# Searching crystals that contain arsenic for a wanted Young's modulus

This entry follows a search through 14 crystals that contain arsenic for a Young's modulus of 95 GPa, within 7 GPa. Each candidate is calculated in turn with PET-OMAD-S, using UPET.

From earlier calculations, the candidates have the following values of volume per atom:

```
candidate     structure  volume per atom (Å³)
Nb4AsP3              C2                 15.99
In4As3P           P-43m                 27.52
Ga5InSb2As4          Pm                 25.46
GaIn5As2P4           P1                 25.33
Ga3AlAs4          P-43m                 22.78
TiWAsP             Imm2                 15.18
NiAs          NiAs type                 13.97
AlGa2AsP2         I-4m2                 21.05
Al2Ga2InAs4P         Cm                 23.24
Li2Mg3As2Te      P4/mmm                 20.04
NaSnAs           P6_3mc                 26.84
In6AsP5              Pm                 25.86
Ga3As2P            Imm2                 21.79
NbAs            WC type                 17.11
```

In earlier results for crystals that contain arsenic, the ones with a larger volume per atom have mostly had a lower Young's modulus. We use this to pick the next candidate.

We start with TiWAsP, which gives 261 GPa. The result is above the target, so the next candidate should have a larger volume per atom. In6AsP5, with 25.86 Å³, comes out at 79 GPa. Going by a linear estimate through the last two results, the target needs a volume per atom of about 24.92 Å³. Next is GaIn5As2P4, closest at 25.33 Å³, which gives 77 GPa. That went the wrong way: GaIn5As2P4 is further from the target, which shows that the volume per atom doesn't decide everything. We carry on. Since that is too low, we pick Al2Ga2InAs4P, whose volume per atom is smaller at 23.24 Å³. Its result is 87 GPa. Drawing a straight line through the last two points, the target should sit near a volume per atom of 21.57 Å³. Ga3As2P is nearest among those left, with 21.79 Å³, and comes out at 99 GPa. This is the crystal the search was after, found after five runs.